# Search for a chosen effective electron mass among crystals of three elements

An effective electron mass of 0.42 mₑ, within 0.03 mₑ, is sought among 10 crystals of three elements. Candidates are calculated one after another with AM05 in SIESTA 5.4.2. Earlier calculations provide the minimum direct gap of all candidates. They are collected in the table below.

```
candidate     structure  minimum direct gap (eV)
Ca4IBr7              Cm                     3.97
Ga2CdO4             I-4                     1.77
CdSb2O6           P-31m                     1.33
CaSeO4           I4_1/a                     2.81
BaTiO3             Amm2                     2.56
MgZnSe2          P6_3mc                     1.72
NaSbF6            Fm-3m                     4.44
NaBeAs     half-Heusler                     2.03
Al4As3P            Pmm2                     1.41
Zn4CdO5           I-4m2                     0.50
```

Among crystals of three elements, a larger minimum direct gap mostly goes with a larger effective electron mass, according to earlier results. The search made use of this. NaSbF6 is calculated first. Its effective electron mass comes out as 1.01 mₑ. The value is too high. The search moves to a smaller minimum direct gap. MgZnSe2, with 1.72 eV, gives 0.13 mₑ. By a linear estimate, the target lies at a minimum direct gap of about 2.62 eV. The nearest candidate left is BaTiO3 (2.56 eV). It gives 0.71 mₑ. A straight line through the two latest results points to a minimum direct gap near 2.14 eV. NaBeAs has a minimum direct gap of 2.03 eV, the closest among those left. The result is 0.36 mₑ. Of the values computed in four runs, the one for NaBeAs (0.36 mₑ) came closest. By those results and the search rule, the wanted crystal should have a minimum direct gap between 2.03 eV and 2.56 eV. No untried candidate falls there, so the search ends without a result.